Using CP2K with PBE+D3(BJ), we look for the strain along [0001] under uniaxial stress at which the density of Al2O3 (R-3) comes to 3.787 g/cm³, to within 0.004 g/cm³. Sampling is restricted to -1, 0, +1 and +2 %, with nothing in between.

A first calculation at 0 % returns 3.759 g/cm³. Next is -1 %, chosen because stretching a crystal usually lowers its density and the value so far is too low. It gives 3.787 g/cm³. The target of 3.787 g/cm³ is met within the tolerance, and the search is complete after two runs.